**Which biaxial strain in its plane brings the mean nearest-neighbour distance of InSe (single layer) to a set value?**

For InSe (single layer), find the biaxial strain in its plane that gives a mean nearest-neighbour distance of 2.6982 Å, to within 0.0030 Å. You compute each setting with PBE in GPAW 26.7.0. Only the settings 0, +1.2, +2.4 and +4.8 % are available for runs.

You start at 0 % and obtain 2.6750 Å.

So far the result is too low. We know that stretching a crystal usually moves its atoms apart. This tells us which side to search, and the next run uses +2.4 %, which gives 2.7000 Å.

The value is within the tolerance, and the search ends after two runs.

An interpolation between the runs puts exactly 2.6982 Å at about +2.23 %.